### Finding the pressure at which Ga4SbN3 (P3m1) reaches a chosen volume per atom

At what pressure does the volume per atom of Ga4SbN3 (P3m1) come to 15.213 Å³, within 0.020 Å³? Calculations with rev-vdW-DF2 in VASP 6.6.1 will settle this. We should keep in mind that runs can only be made at the following settings: 0, 0.5, 1 and 2 GPa.

At 0 GPa, the starting point, the result is 15.465 Å³. The value so far is too high. Since pressure lowers the volume per atom, the next setting should lie on the side this indicates, and so we take 0.5 GPa, which gives 15.339 Å³. The straight line through the two most recent results crosses the target close to 1.00 GPa. So we run at 1 GPa, the nearest setting, and get 15.216 Å³. This is within the tolerance, and the search is complete after three runs.

The following table gathers the runs from the preceding steps, kept in their original order.

```
pressure (GPa)  volume per atom (Å³)
0                             15.465
0.5                           15.339
1                             15.216
```